## Finding the pressure at which SiGe (zinc blende) reaches a target longitudinal speed of sound

Here the task is to tune the pressure until the longitudinal speed of sound of SiGe (zinc blende) is 6.111 km/s, within 0.020 km/s. The runs are done with PET-OMAD-S in UPET 0.3.1. The available runs cover 0, 1.5, 3, 4.5 and 6 GPa, and no other settings.

The calculation at 0 GPa comes out at 5.928 km/s. Our first run sat at the end of the range of settings, and its value came out too low. Only settings on one side remain, so we try 1.5 GPa next, which gives 6.015 km/s.

From a straight line through the last two points, the target should lie near 3.2 GPa. The closest setting we can use is 3 GPa, and there the result is 6.102 km/s. This lies within the tolerance of the target, so no further runs are needed.